Using PBEsol in VASP 6.6.1, we search for the biaxial strain in the (0001) plane that brings the density of BaSr2Cl6 (P-6) to 3.83 g/cm³, accepting any result within 0.01 g/cm³. The setup allows runs at -4.5, -3, -1.5 and 0 % only, and nothing in between.

A first run at 0 % yields 3.78 g/cm³. Our current value was too low. Physics helps here: stretching a crystal usually lowers its density. That fixes the side of the next setting, -3 %, and the run there gave 3.90 g/cm³.

The last two runs define a straight line that crosses the target at about -1.3 %. At -1.5 %, the closest setting we can use, the result is 3.84 g/cm³. That meets the target of 3.83 g/cm³ within the tolerance, which ends the search after three runs.